# Selection of a crystal with a given elastic constant C44 from crystals that contain silicon

This search determines which of 8 crystals that contain silicon reaches an elastic constant C44 of 83.1 GPa within 5.0 GPa. The elastic constant C44 is obtained with MACE-MPA-0+D3(BJ) in MACE, for one candidate per run.

For each candidate, the volume per atom from earlier calculations is as follows.

```
candidate           volume per atom (Å³)
Cu2HgSiSe4 (I-4)                   22.49
Si5PbN8 (R-3m)                      9.42
Sr3Si6N2O12 (P-3)                  12.85
Hf3Si3N8 (R3)                      11.32
ZrHfTiSiO8 (I-4m2)                 11.73
MgSiO3 (R32)                        8.74
SiC (zinc blende)                  10.33
SiPbCl6 (P312)                     30.62
```

The choice is guided by earlier results for crystals that contain silicon: in these, the elastic constant C44 is mostly lower where the volume per atom is larger.

The first candidate is SiC. Its elastic constant C44 is 228.5 GPa.

To lower the result, Cu2HgSiSe4 is chosen, whose volume per atom is larger (22.49 Å³). Its value is 24.8 GPa.

To raise the result, ZrHfTiSiO8 is chosen, whose volume per atom is smaller (11.73 Å³). Its value is 53.1 GPa.

The value is too low. Hf3Si3N8, with its smaller volume per atom of 11.32 Å³, is calculated next and yields 76.2 GPa.

Search terminated without result. From the results so far and the search rule, the sought crystal should have a volume per atom between 10.33 Å³ and 11.32 Å³. None of the untried candidates falls in this interval. Closest value obtained: 76.2 GPa, for Hf3Si3N8.